The question here is which of the 10 crystals of three elements comes to a bulk modulus of 64.2 GPa, to within 3.0 GPa. Calculations are done one candidate at a time, with r2SCAN in GPAW. Previous calculations supply the volume per atom of each candidate, shown in the table that follows.

```
candidate,structure,volume per atom (Å³)
AlB3Sb4,Amm2,20.824
ZnGeP2,I-42d,19.886
Cd3TeS2,P3m1,28.288
NbFeBi,half-Heusler,18.467
Ga2GeS,I-42d,22.191
AgGaS2,I-42d,21.710
B2SbAs,P-4m2,15.789
GaAlSb2,P-4m2,29.101
NaAlGe,half-Heusler,21.062
AlIn2As3,P3m1,26.483
```

For crystals of three elements, earlier results link a larger volume per atom to a lower bulk modulus in most cases, so candidates were chosen with this in mind.

First candidate: AgGaS2, 69.6 GPa. Too high. Moving to a larger volume per atom, the search takes AlIn2As3, at 26.483 Å³, which returns 63.6 GPa. That matches 64.2 GPa closely enough, so the search stops after two runs.